## Search among crystals that contain platinum for a specified volume per atom

For 12 crystals that contain platinum, the volume per atom is computed one by one with PBEsol using VASP 6.6.1, until a value of 20.064 Å³ within 0.400 Å³ is found.

The following table gives the mean atomic mass, already known, for every candidate.

| candidate | mean atomic mass (u) |
|---|---|
| Fe2Co2Pt (R3m) | 84.9 |
| Pt2Ge (I4/mmm) | 154.3 |
| MnFeNiPt (P4/mmm) | 91.1 |
| CrPtTe4 (P-3m1) | 126.2 |
| Al2NiPt (P4/mmm) | 76.9 |
| Al2CoPt (P2/m) | 77.0 |
| Ag3PtSn4 (P2/m) | 124.2 |
| Fe2NiPt (I4/mmm) | 91.4 |
| Al3Pt (R-3m) | 69.0 |
| TiPt4Mo (F-43m) | 154.0 |
| InPt2P (Pmn2_1) | 134.0 |
| Al4Pt3Ir (R3) | 110.7 |

In earlier results for crystals that contain platinum, the mean atomic mass and the volume per atom mostly rise together: a higher mean atomic mass is accompanied by a larger volume per atom. The choice of candidates follows this trend. The search is begun with CrPtTe4, for which 24.610 Å³ is obtained. The value exceeds the target. Next, Fe2Co2Pt is chosen for its lower mean atomic mass (84.9 u), and 12.024 Å³ is obtained. By a straight line through the last two points, the target lies near a mean atomic mass of 111.3 u. Al4Pt3Ir, with 110.7 u, comes closest and gives 14.320 Å³. Since the result is too low, a higher mean atomic mass is required. The candidate Ag3PtSn4 (124.2 u) gives 21.816 Å³. On the basis of the results obtained and the rule by which the search was guided, the wanted crystal is expected to have a mean atomic mass between 110.7 u and 124.2 u. No untried candidate falls within this range, and the search is therefore closed without a match. The closest result, 21.816 Å³, was obtained for Ag3PtSn4.